## Finding the pressure at which BaS (rock salt) has the desired minimum direct gap

Runs with PBE+SOC in Elk were used to locate the pressure at which the minimum direct gap of BaS (rock salt) equals 2.17 eV to within 0.01 eV. All geometries come from an earlier relaxation with r2SCAN. The set of possible settings is fixed: 0, 1, 2 and 3 GPa.

The first run, at 0 GPa, gives 2.26 eV. The first result, taken at the outermost setting, exceeded the target. The search can only move one way from there, so 1 GPa followed, giving 2.21 eV.

Drawing a straight line through the last two results gives roughly 1.8 GPa. The next run is at 2 GPa, the nearest available setting, and gives 2.17 eV. That result is within the tolerance of the target, which ends the search.